We want to find the strain along [0001] under uniaxial stress that brings the volume per atom of LiAlO2 (R-3m) to 7.868 Å³, with a tolerance of 0.010 Å³, using rigid-ion Morse calculations in LAMMPS. Runs are available only at -4.5, -3, -1.5 and 0 %, and no intermediate settings may be used.

A first calculation at 0 % yields 7.944 Å³. At this stage the value is too high. It is known that stretching a crystal usually gives it more volume, and so the setting -3 % should bring the value closer to the target. The run gives 7.783 Å³.

If the last two results are joined by a straight line, the target falls at about -1.4 %. We calculate at -1.5 %, the available setting nearest to it, and get 7.861 Å³. This is within the tolerance of the target, so the search ends here.

The runs discussed so far are gathered here, listed in the order in which they were performed.

| strain (%) | volume per atom (Å³) |
|---|---|
| 0 | 7.944 |
| -3 | 7.783 |
| -1.5 | 7.861 |